The task is to find the biaxial strain in the (001) plane that gives Al2In3Sb3As2 (Imm2) a density of 4.962 g/cm³ within 0.008 g/cm³. Each run is a PBE calculation in VASP. Calculations can only be done at -2.25, -1.5, -0.75 and 0 %.

The first run, at -1.5 %, gives 4.980 g/cm³. So far the value is too high. The next setting follows from the fact that stretching a crystal usually lowers its density, which points to -0.75 %. Its result is 4.942 g/cm³. There is no setting between -1.5 % and -0.75 %, and the target of 4.962 g/cm³ sits between their results without either being within the tolerance. The closest is -1.5 %, giving 4.980 g/cm³. A linear estimate for the target is about -1.14 %.